At what share of Ti replaced by Hf is the volume per atom of TiS (WC type) equal to 16.12 Å³, within 0.10 Å³? We answer with r2SCAN runs in VASP 6.6.1. We may compute the crystal at 0, 12.5, 50, 75 and 100 % and at no other setting.

At 12.5 %, the first run gives 15.18 Å³. One run below the target fixes no direction, so a second is made at 0 %, giving 14.86 Å³.

The last two runs, joined by a straight line, meet the target at about 49 %. At 50 %, the nearest setting, the result is 16.07 Å³. The result meets the target 16.12 Å³ within the tolerance, so no further run is needed.